One at a time, 11 crystals that contain tellurium are calculated with PET-MAD-S 1.6 in UPET until one gives a density of 6.131 g/cm³ within 0.100 g/cm³. The table below lists the known mean atomic mass of every candidate.

```
candidate	mean atomic mass (u)
WTeO6 (P4cc)	50.9
Cd8Te4SeS3 (P3m1)	99.1
TiSn3TeS7 (R3m)	63.0
HgCdTe2 (P-6m2)	142.1
ZnHgTeS (P3m1)	106.4
Na4MgTe2BrCl (I4mm)	54.1
ZrSnTe4 (P-4m2)	120.1
Mg4TeSeS2 (Pm)	46.0
Cd6Te5Se (Cm)	116.0
Mg2Zn3Cd2HgTe8 (Cm)	105.7
AlAgTe2O8 (P2/c)	43.2
```

For crystals that contain tellurium, earlier results show that a higher mean atomic mass mostly goes with a higher density. This trend guides the choice of the next candidate.

First in line is Na4MgTe2BrCl, with a density of 3.411 g/cm³.

A higher mean atomic mass is needed, and ZrSnTe4 (120.1 u) is calculated next, returning 6.216 g/cm³.

Since this agrees with the target of 6.131 g/cm³, the search ends with this crystal.